## Screening crystals of four elements by effective electron mass

Task: which of 16 crystals of four elements has an effective electron mass of 0.47 mₑ, within 0.05 mₑ? We calculate the effective electron mass with mBJ in VASP 6.6.1, one candidate at a time. Before these calculations, the structures were relaxed with a different method, PBEsol. We already know the band gap of every candidate from earlier calculations:

```
candidate	structure	band gap (eV)
In2Cu2SeS3	C2	0.6
CsCdAs3O6	R3	4.1
YScAl4N6	Pm	2.3
AlGa3SbAs3	Pm	0.7
Al2InSbP2	I-4m2	1.6
TiNi4SiO8	F-43m	3.4
AlGaInP3	P3m1	2.0
NaTlH2O2	Pm	3.2
Al2GaBAs4	P-42m	1.1
Ba2ScNbO6	Amm2	2.1
LiZnPTe4	I-4	0.8
LiInH2F2	R3m	4.9
YTaGe2O6	Fm-3m	2.2
CsNaI2O8	R-3m	5.0
Ag2TeH2O	Pm	0.9
HfHgCO	P3m1	1.3
```

Which candidate comes next? For crystals of four elements, earlier results help. A larger band gap there mostly means a larger effective electron mass. First we calculate Al2InSbP2. Its effective electron mass is 0.31 mₑ. Too low. We move to a larger band gap and choose AlGaInP3, whose band gap is 2.0 eV. The result is 0.20 mₑ. Against the rule of thumb, AlGaInP3 moves us away from the target. The band gap is clearly not all that counts. The search continues. Since the value falls short of the target, the next candidate should have a larger band gap. The calculation for YScAl4N6, whose band gap is 2.3 eV, gives 0.45 mₑ. The search ends here, after three runs. This is the crystal we looked for.